We look for the pressure that gives Li2TaNbO6 (R3) an effective hole mass of 2.207 mₑ, within 0.010 mₑ. Each run is a PBEsol calculation in Quantum ESPRESSO. Runs were possible at a fixed set of settings only. These were 0, 1.5, 3, 4.5 and 6 GPa.

The search begins at 0 GPa, with a result of 2.099 mₑ.

With 3 GPa, the value is 2.213 mₑ. This setting comes next because the first run, at one end of the range, gave a value that was too low. Only one side was left to try. The target is reached, and the search ends after two runs.